**Tuning the density of Al2SbAs (R3m) by share of Sb replaced by P**

Target: a density of 3.11 g/cm³ for Al2SbAs (R3m), within 0.05 g/cm³. The setting varied is share of Sb replaced by P, and the density is calculated with MACE-MPA-0+D3(BJ) using MACE 0.3.16. Only the following settings can be checked: 0, 33.3, 66.7 and 100 %.

The first run, at 66.7 %, gives 3.49 g/cm³.

That is too high, and one run does not show which way to go. A second run at 100 % gives 3.11 g/cm³. Since this is within tolerance, the search ends after two runs.